Crystals of space group I4/mmm: selection by refractive index

Goal: among 8 crystals of space group I4/mmm, find one with a refractive index of 1.93, within 0.01. Refractive index is calculated one candidate at a time with PBEsol in VASP 6.6.1. Band gap of the candidates, from earlier calculations:

\begin{tabular}{lr}
\hline
candidate & band gap (eV) \\
\hline
BaC2 & 1.4 \\
SrO2 & 2.8 \\
K2Na3I5 & 3.5 \\
Li2GeN2 & 1.1 \\
MgC2 & 1.3 \\
SrC2 & 1.4 \\
CaC2 & 1.1 \\
Na6SeS2 & 2.2 \\
\hline
\end{tabular}

Earlier results for crystals of space group I4/mmm show that a larger band gap mostly comes with a lower refractive index. This guides the choice of candidate.

Run 1, CaC2: 2.05.

This is too high, so a crystal with a larger band gap comes next: Na6SeS2, whose band gap is 2.2 eV. It gives 1.92.

The result is close enough to 1.93, so this crystal is the one. Search finished.